The strain along [010] under uniaxial stress is sought at which GaSBr (Pmmn) has a mean nearest-neighbour distance of 2.482 Å within 0.001 Å. Each run is a revPBE+D3 calculation in GPAW. Settings other than -3.6, -2.4, -1.2 and 0 % are not available.

A first run at -2.4 % yields 2.489 Å. This is too high, and one run does not show which way to go, so a second run follows at 0 %. It gives 2.476 Å. A straight line through the last two runs reaches the target at about -1.1 %. The nearest available setting, -1.2 %, gives 2.482 Å. This meets the target within the tolerance, and no further runs are needed.

The following table collects each run described, in chronological order.

```json
[
  {"strain (%)": -2.4, "mean nearest-neighbour distance (Å)": 2.489},
  {"strain (%)": 0, "mean nearest-neighbour distance (Å)": 2.476},
  {"strain (%)": -1.2, "mean nearest-neighbour distance (Å)": 2.482}
]
```